This section looks for a crystal among 11 crystals of three elements whose effective electron mass is 0.85 mₑ, within 0.03 mₑ. Candidates are calculated one after another with r2SCAN in the unnamed code. Before these calculations, the crystal structures had been relaxed with PBEsol. The table below lists the minimum direct gap of each candidate, taken from earlier calculations.

```
candidate  structure  minimum direct gap (eV)
Sn3CO8           R3m                      0.9
InBiS3           R3c                      1.7
Ba2ZnH6       I4/mmm                      3.0
ZrSi2N4          R3m                      2.6
Zn3Hg2S5         R3m                      0.7
Zn5Te2S3          C2                      2.1
Pb2ClF3          R3m                      4.5
Ba2ClF3          R3m                      6.7
ZrSn2N4           Pm                      1.2
MgZn4O5          I-4                      1.7
ZnSiO3            Cm                      1.7
```

Within crystals of three elements, earlier results point to a larger effective electron mass for those with a larger minimum direct gap, in most cases. This serves as a guide in the search.

1. The search begins with ZrSn2N4, which gives 0.26 mₑ.
2. That is too low, so a crystal with a larger minimum direct gap comes next: ZrSi2N4, with 2.6 eV. It gives 0.85 mₑ.

This crystal is the one that was looked for, found after two runs.